Which of 8 crystals that contain oxygen reaches a shear modulus of 97.73 GPa, within 4.00 GPa? We answer this with PBE in the unnamed plane-wave code, calculating one candidate at a time. The following table lists the volume per atom for each candidate, taken from earlier calculations.

<table>
<tr><th>candidate</th><th>structure</th><th>volume per atom (Å³)</th></tr>
<tr><td>MgZnSi2O6</td><td>R3</td><td>9.2</td></tr>
<tr><td>SiGeSn2O8</td><td>P2/m</td><td>10.7</td></tr>
<tr><td>ZnBe3O4</td><td>I-42m</td><td>8.1</td></tr>
<tr><td>HfWO4</td><td>Cmmm</td><td>12.2</td></tr>
<tr><td>HfSiO4</td><td>F-43m</td><td>23.4</td></tr>
<tr><td>CaAl2Ga2O7</td><td>P-1</td><td>13.4</td></tr>
<tr><td>BaNaCuO2</td><td>C2/c</td><td>18.1</td></tr>
<tr><td>K2NiO2</td><td>I4/mmm</td><td>20.7</td></tr>
</table>

Among crystals that contain oxygen, a larger volume per atom mostly goes with a lower shear modulus, according to earlier results. The search uses this to pick candidates. We start with K2NiO2, whose shear modulus comes out as 14.59 GPa. That is too low, so the next candidate has a smaller volume per atom: SiGeSn2O8, at 10.7 Å³. It gives 108.93 GPa. A linear estimate through the last two results gives a volume per atom of about 11.9 Å³ for the target. HfWO4, at 12.2 Å³, comes closest among those left and yields 78.19 GPa. The search ends without a match. The results so far and the rule that guides the search indicate that the wanted crystal should have a volume per atom between 10.7 Å³ and 12.2 Å³, but no untried candidate falls in that range. The closest result is that of SiGeSn2O8, at 108.93 GPa.